## Step by step: screening crystals that contain nitrogen for their Young's modulus

Our question: among 11 crystals that contain nitrogen, which one has a Young's modulus of 216.1 GPa, to within 10.0 GPa? Each candidate is calculated separately with PET-OMat-S in UPET. Earlier calculations give the formation energy for every candidate, as shown in the following table.

| candidate | formation energy (eV/atom) |
|---|---|
| AlGaSbN (Pm) | -0.222 |
| Al3GaB2N6 (P31m) | -1.029 |
| Y6ScInN8 (R-3m) | -1.540 |
| Mg6Zn2GaN (P4/mmm) | 0.053 |
| CdNi3N (Pm-3m) | -0.087 |
| Sc5In2N7 (C2/m) | -1.310 |
| Al4PN3 (Pm) | -1.024 |
| Ti4AlCN4 (R3m) | -1.404 |
| YAlIn2N4 (C2/m) | -0.501 |
| ZrWN2 (P-3m1) | -0.796 |
| Hf8N5 (P-4m2) | -1.433 |

Earlier results tell us something helpful about crystals that contain nitrogen: those with a higher formation energy mostly have a lower Young's modulus. We let this guide the search.

1. We start with AlGaSbN. The calculation gives 81.6 GPa.
2. We are below the target, so we go to ZrWN2, whose formation energy of -0.796 eV/atom is lower. This gives 476.3 GPa.
3. From a linear estimate through the last two points, the target lay near a formation energy of -0.418 eV/atom. The nearest candidate left was YAlIn2N4, with -0.501 eV/atom. Its result was 222.1 GPa.

This lies within the tolerance, so the search ends with this crystal.